The strain along [110] under uniaxial stress at which Ba4Sb2O (I4/mmm) attains a uniaxial stress of -1.8 GPa, within 0.2 GPa, is sought through calculations with PBE in VASP. The runs are restricted to -3, -1.5, +1.5 and +3 %.

At -1.5 % the result is -0.9 GPa. The result is too high, and because more stretching needs more tensile stress, the correction points toward -3 %. The run there gives -1.9 GPa. This is within the tolerance of the target, and the search ends.